Which of these 15 crystals that contain cadmium reaches a mean nearest-neighbour distance of 2.19 Å? A miss of up to 0.02 Å is allowed. We compute the mean nearest-neighbour distance of one candidate after another, using SevenNet-l3i5 in SevenNet. The known values of mean atomic mass for the candidates are as follows.

```
candidate     structure  mean atomic mass (u)
BaSrCdP2         Cmc2_1                 79.86
CdSe           wurtzite                 95.69
BaSr2CdFe2O6         Cm                 52.72
Cd8Se5S3            R3m                 86.89
Mg2CdO3            Immm                 34.84
Cd2Ge2TeS3         Pmmm                 74.23
Ca3CdO4          P4/mmm                 37.08
Zn3CdSe3S           R3m                 72.19
MgCd3O4            Cmmm                 53.19
InCdSbSe            R3m                106.99
Cd5HgSe3S3         P3m1                 91.31
ScInCdO4            R3m                 48.03
Mg3Cd2O5         I4/mmm                 37.77
CdSn4S5          I4/mmm                 74.75
CdHgO2           P4/mmm                 86.25
```

In crystals that contain cadmium, mean atomic mass and mean nearest-neighbour distance mostly move together. Those with a higher mean atomic mass tend to have a larger mean nearest-neighbour distance. We choose with this in mind.

Mg2CdO3 comes first. Its mean nearest-neighbour distance is 2.14 Å. The value falls short. We choose Mg3Cd2O5 next, since its mean atomic mass, 37.77 u, is higher. It gives 2.18 Å. That is the crystal we wanted. It took two runs.